The aim is to find the strain along [100] under uniaxial stress at which VFeN2 (P-4m2) has a volume per atom of 9.78 Å³, to within 0.01 Å³. Runs are made with MACE-MPA-0 in MACE 0.3.16. Only the following settings can be run: -3, -2, -1 and 0 %.

Run 1 is at −3 %. It gives 9.75 Å³.

Current value: too low. Because stretching a crystal usually gives it more volume, the search moves toward −2 %. Result: 9.78 Å³.

The result falls within the tolerance. No further runs are needed.